**Screening sheets that contain tin by ionisation energy**

We search 12 sheets that contain tin for an ionisation energy of 12.390 eV, within 0.200 eV. Candidates are calculated one by one with HSEsol in VASP. Before these calculations, each structure was relaxed with PBE.

The band gap of every candidate is known from earlier calculations. The table lists them.

\begin{tabular}{lr}
\hline
candidate & band gap (eV) \\
\hline
GeSnSe2S2 & 0.862 \\
Sn4Te3Se & 1.142 \\
HfSnS4 & 1.060 \\
HfSn2S6 & 1.846 \\
ZrTiSn2S8 & 0.891 \\
Sn2Se3S & 1.413 \\
MgSnP2S6 & 2.639 \\
ZrSn2S6 & 1.799 \\
Ti3SnS8 & 0.459 \\
ZrHfSn4S12 & 1.820 \\
TiSnF8 & 6.040 \\
SnPbF8 & 4.493 \\
\hline
\end{tabular}

In sheets that contain tin, a larger band gap tends to come with a higher ionisation energy. Earlier results show this, and it steers the next pick.

HfSnS4 is tried first. Its ionisation energy is 7.276 eV. Since the value is too low, the next candidate has a larger band gap. That is TiSnF8, with 6.040 eV. Its result is 12.488 eV. This crystal fits. No further candidate is needed.